A search among crystals that contain hafnium for a given formation energy

The question is which of the 11 crystals that contain hafnium reaches a formation energy of -1.413 eV/atom within 0.050 eV/atom. Each candidate gets its own calculation with rVV10 in Quantum ESPRESSO. The candidates and their known mean atomic mass are as follows:

```
candidate	mean atomic mass (u)
Hf2Cd (I4/mmm)	156
Hf3MoS8 (P-3m1)	74
Hf3SnS8 (P-3m1)	76
HfPtSi (half-Heusler)	134
Hf2SeS3 (P3m1)	89
ZrHfTe2Se2 (P2/m)	114
MgHfAs2 (I-42d)	88
Hf3TiS8 (P-3m1)	70
Hf2HC (R-3m)	92
ZrHf3S8 (P-3m1)	74
Hf3Te2Se4 (P3m1)	123
```

Among crystals that contain hafnium, those with a higher mean atomic mass mostly have a higher formation energy. Earlier results show this. The search uses it.

The search starts with Hf3TiS8. The result is -1.637 eV/atom. The result lies below the target. Next is MgHfAs2, with a higher mean atomic mass of 88 u. It gives -0.494 eV/atom. The value is too high. So the next pick is Hf3MoS8, whose mean atomic mass is lower, at 74 u. It gives -1.421 eV/atom. This is the crystal that was sought. The search ends.